In this exercise we look among 15 crystals of space group P-4m2 for one with a Young's modulus of 222 GPa, within 6 GPa. The Young's modulus is calculated for one candidate at a time with MACE-MPA-0+D3(BJ) in MACE 0.3.16.

Earlier calculations already give the mean nearest-neighbour distance for each candidate, as listed in the following table.

```
candidate    mean nearest-neighbour distance (Å)
GaIn3As2P2                                2.5345
AlBP2                                     2.0796
SiSnC2                                    1.9813
AlTlSb2                                   2.7266
In2CuAgS4                                 2.4214
GaInSb2                                   2.7068
ZrHfO4                                    2.0738
ZrTiNi2Ge2                                2.4585
InAgSe2                                   2.6255
YGaN2                                     2.0730
GaAlP2                                    2.3588
InAlSb2                                   2.7049
GaAlAs2                                   2.4534
YScN2                                     2.1603
GaIn3Sb2As2                               2.6630
```

We can guide the search with a trend seen in earlier results for crystals of space group P-4m2: where the mean nearest-neighbour distance is larger, the Young's modulus is mostly lower.

We begin the search with GaIn3Sb2As2, obtaining a Young's modulus of 54 GPa. The result lies below the target. Following the rule of thumb, we pick a crystal whose mean nearest-neighbour distance is smaller, namely SiSnC2 (1.9813 Å), and obtain 219 GPa. With this result the search is over, because this crystal is the one being sought.